The question is at which share of Zn replaced by Mg the lattice parameter a of Zn4TeS3 (Amm2) reaches 3.97 Å, within 0.01 Å. Calculations with MACE-MPA-0 in MACE answer it. The permitted settings are 0, 25, 50, 75 and 100 %. Runs at other settings are not possible.

Run one is at 75 %. It gives 4.14 Å. The result is too high. A second point is needed to find the direction. At 100 % the value is 4.16 Å. The last change made matters worse. The setting 25 % lies on the other side. It yields 4.01 Å. By a linear estimate, the target lies near 5 %. The next run uses 0 %, which is nearest. It gives 3.97 Å. This lies within the tolerance, and the search ends.